### Search over share of Sc replaced by Al for a chosen volume per atom of Sc5InN6 (C2/m)

The question is which share of Sc replaced by Al brings the volume per atom of Sc5InN6 (C2/m) to 9.22 Å³, within 0.10 Å³. Each run uses vdW-DF-cx in SIESTA. Available settings for runs: 0, 20, 60, 80 and 100 %, and none in between.

A first calculation at 20 % yields 11.11 Å³. This is above the target. To find the direction, a second run follows at 0 %, giving 11.54 Å³. Wrong direction. The next run, at 80 % on the other side, gives 9.79 Å³. The step helped but fell short. A run further on, at 100 %, yields 9.25 Å³. This is within tolerance of the target, 9.22 Å³, and the search ends after four runs.